# Tuning the lattice parameter c of TiNbAl2 (P4/mmm) by share of Nb replaced by Ta

Calculations with r2SCAN, run in the unnamed code, were set up to find the share of Nb replaced by Ta at which the lattice parameter c of TiNbAl2 (P4/mmm) reached 24.7378 Å, give or take 0.0020 Å. Only a fixed set of settings was available for the simulations: 0, 16.7, 50, 83.3 and 100 %.

The initial run was made at 50 % and gave 24.7231 Å. The first value was too low. Without knowing which way to move, we ran a second calculation at 0 %, which gave 24.7370 Å. With that, the target of 24.7378 Å was met, and the search stopped.